This entry seeks a crystal with a mean nearest-neighbour distance of 2.202 Å, within 0.020 Å, among 13 crystals that contain gold. Each candidate is calculated in turn with r2SCAN, using VASP 6.6.1. The following table gives the known mean atomic mass of every candidate.

```
candidate,structure,mean atomic mass (u)
LaAuO3,R-3c,76.78
InAu2,P6_3/mmc,169.59
GaAuS2,I-42d,82.70
In3AuP2Te2,P-4m2,107.32
MgAu3,P6_3/mmc,153.80
Cs2AgAuO2,Amm2,100.44
ZnAuAs,half-Heusler,112.42
CsK3Au4,Im-3m,129.76
LiAu3,I4/mmm,149.46
CdAgAuSiSe4,I-4,95.15
Hf2Au,I4/mmm,184.65
Cu3Au2PdSn6,R3,116.94
In2AuSn2,C2/c,132.81
```

For crystals that contain gold, earlier calculations indicate that the mean nearest-neighbour distance is mostly larger where the mean atomic mass is higher. The selection of candidates follows this trend. For In3AuP2Te2, the first candidate, the mean nearest-neighbour distance comes out at 2.635 Å. The value lies above the target, so LaAuO3, whose mean atomic mass of 76.78 u is lower, is calculated next, giving 2.195 Å. The result falls within the tolerance of the target, so this is the crystal being sought.